Matching a mean nearest-neighbour distance specification within crystals that contain fluorine

To find which of 9 crystals that contain fluorine reaches a mean nearest-neighbour distance of 2.09 Å (within 0.03 Å), candidates were run one by one with PET-MAD-S 1.6 in UPET. Each candidate's mean atomic mass is available beforehand, as listed here.

| candidate | structure | mean atomic mass (u) |
|---|---|---|
| BaPbCl2F2 | R-3m | 75.57 |
| AgSiF6 | P-1 | 31.24 |
| BaCdCl2F2 | R-3m | 59.77 |
| BaMgCl2F2 | R-3m | 45.09 |
| Zn3CdF8 | C2/m | 38.38 |
| Na3ScF6 | P2_1/c | 22.79 |
| Na3Cu2F5 | I4/mmm | 29.11 |
| K2MgCl2F2 | I4/mmm | 30.20 |
| LaYCF | P3m1 | 64.71 |

As earlier results for crystals that contain fluorine show, a higher mean atomic mass usually means a larger mean nearest-neighbour distance. Candidates are chosen with this in mind.

First up is BaMgCl2F2, at 2.61 Å. The value is above target. A lower mean atomic mass should help, so Na3ScF6 (mean atomic mass 22.79 u) was run next and gives 2.09 Å. The crystal meets the requirement, so no further candidates are checked. Total: two runs.